Which of the crystals of space group C2/m has the wanted mean nearest-neighbour distance

Using the unnamed code with r2SCAN, we calculate the mean nearest-neighbour distance of 8 crystals of space group C2/m one at a time, until one reaches 2.5035 Å within 0.0200 Å.

The table below lists the mean atomic mass of each candidate, which is already known.

| candidate | mean atomic mass (u) |
|---|---|
| Al5Cu3Ru2 | 53 |
| BaSr2Ca15 | 51 |
| ScAlGa6N8 | 38 |
| MgV2O6 | 25 |
| Sc5In2N7 | 39 |
| Mg2VO3 | 25 |
| ZrHf2TiN4 | 69 |
| Co2Ni4Pt3 | 104 |

Among crystals of space group C2/m, a higher mean atomic mass has mostly gone together with a larger mean nearest-neighbour distance in earlier results. This helps us decide which candidate to try next. For Mg2VO3, the first crystal we calculate, the mean nearest-neighbour distance is 2.0870 Å. Since the value is too low, the next candidate should have a higher mean atomic mass. We take Sc5In2N7, with 39 u, which gives 2.2328 Å. From a linear estimate based on the last two runs, the target should lie at a mean atomic mass near 65 u. The closest candidate left is ZrHf2TiN4, with 69 u. Its result is 2.2088 Å. The result for ZrHf2TiN4 moved away from the target, against the rule of thumb, so the mean atomic mass is not all that counts. We continue the search. We are below the target, and a crystal with a higher mean atomic mass comes next: Co2Ni4Pt3, at 104 u. Its result is 2.5211 Å. This is close enough to the target, so we have found the crystal in question.